The task is to find, among 13 crystals of four elements, one with a maximum zone-centre phonon frequency without LO shift within 20 cm⁻¹ of 180 cm⁻¹. Each candidate requires a separate PET-OMat-S calculation in UPET. Earlier calculations give the following values of volume per atom for the candidates.

| candidate | structure | volume per atom (Å³) |
|---|---|---|
| TiNbMoN3 | Imm2 | 10.27 |
| InNiCuAg | F-43m | 15.35 |
| SrLi4TeC | R3m | 18.06 |
| InBAsP | R3m | 19.90 |
| HgPbTeS | P3m1 | 35.85 |
| HfTi2Nb3C6 | C2/m | 11.22 |
| NaLi2LaSb2 | P-3m1 | 24.76 |
| Cs2GePbBr6 | P4/mmm | 39.60 |
| ScFe5Sn2C2 | I4/mmm | 12.54 |
| NbCoRuMo | Pmmm | 14.53 |
| Mn4Co2SiGe | P-4m2 | 11.48 |
| ZrHfTiN3 | I4mm | 11.29 |
| Sr2CrAuO4 | P4/mmm | 15.07 |

Earlier results for crystals of four elements show that those with a larger volume per atom mostly have a lower maximum zone-centre phonon frequency without LO shift. This guides the choice of the next candidate. SrLi4TeC is calculated first. Its maximum zone-centre phonon frequency without LO shift is 496 cm⁻¹. Too high. Next: HgPbTeS, with a larger volume per atom (35.85 Å³). Result: 166 cm⁻¹. With this result the crystal matches the target of 180 cm⁻¹ within the tolerance, and the search stops.